## Determination of the biaxial strain in the (0001) plane at which WMo3Se5S3 (P3m1) attains a target density

The aim was to find the biaxial strain in the (0001) plane for which the density of WMo3Se5S3 (P3m1) equals 6.911 g/cm³ to within 0.030 g/cm³. To this end, PBE+D3(BJ) calculations were run with VASP 6.6.1. No runs can be carried out except at -3, -1.5, 0, +1.5 and +3 %.

The first run, at 0 %, gave 7.091 g/cm³. A value that is too high has been obtained up to this point. Since stretching a crystal usually lowers its density, the setting +1.5 % is selected next, and the result is 6.918 g/cm³. The target is reached at +1.5 %, with 6.918 g/cm³. The search was thus completed after two runs.